The question here is the biaxial strain in the (0001) plane at which the density of ScAl3O6 (P-3m1) comes to 3.86 g/cm³, within 0.01 g/cm³. It is answered by calculations with PET-MAD-S 1.6 in UPET 0.3.1. Calculations can be done at -3, -2, -1 and 0 % and at no other setting.

The first value, obtained at -3 %, is 3.95 g/cm³. It is known that stretching a crystal usually lowers its density. With the current value too high, the search continues at -2 %, which yields 3.90 g/cm³. A straight line through the two latest results crosses the target near -1.2 %. The closest available setting is -1 %, and it yields 3.84 g/cm³. Since -2 % and -1 % are neighbours and their results bracket 3.86 g/cm³ without either falling within the tolerance, the search stops here. Of the two, -1 % is closer, at 3.84 g/cm³, and a straight line between them meets the target at about -1.3 %.

The following table gives each of these runs in order of execution.

```
strain (%),density (g/cm³)
-3,3.95
-2,3.90
-1,3.84
```